The aim is to find, among 11 crystals that contain phosphorus, a crystal with a volume per atom of 18.847 Å³ within 0.600 Å³. Candidates are calculated one after another with SevenNet-l3i5 in SevenNet.

Already available for all candidates is the mean atomic mass, shown in the table.

| candidate | mean atomic mass (u) |
|---|---|
| Ag3PO4 (P-43n) | 52 |
| ZrFeP (P-62m) | 59 |
| AlInSbP (P-4m2) | 74 |
| AlGa3In2P6 (P3m1) | 54 |
| GaInSbP (Pmm2) | 84 |
| Mg2Zn2Si4P3N5 (P1) | 28 |
| In2PN (P-4m2) | 69 |
| AlGaIn2P4 (R3m) | 56 |
| MnCoP (Pnma) | 48 |
| V2PbP4O14 (P-1) | 31 |
| CaAg2P2 (I4/mmm) | 64 |

For crystals that contain phosphorus, earlier results suggest that the mean atomic mass and the volume per atom tend to rise together. Candidates with a higher mean atomic mass are therefore expected to have a larger volume per atom.

The first candidate is Ag3PO4, and its volume per atom comes out as 14.296 Å³. The value falls short of the target, so the next choice is CaAg2P2, whose mean atomic mass is higher at 64 u. Its result is 19.110 Å³. With this result, the search has found its crystal after two runs.